## Solution: choosing the biaxial strain in the (010) plane that gives Cu3Sn (Pmmn) its wanted density

Question: which biaxial strain in the (010) plane gives Cu3Sn (Pmmn) a density of 9.35 g/cm³, within 0.01 g/cm³? It is answered by runs with PBEsol in VASP. Runs can be done only at -3.6, -2.4, -1.2 and 0 %.

Starting at 0 %, the result is 9.27 g/cm³. Known from physics: stretching a crystal usually lowers its density. With the current value too low, the search moves to -2.4 % and obtains 9.43 g/cm³. Drawing a straight line through the last two results puts the target at about -1.2 %, so -1.2 % is run next and gives 9.35 g/cm³. That result is close enough to the target of 9.35 g/cm³, and the search stops after three runs.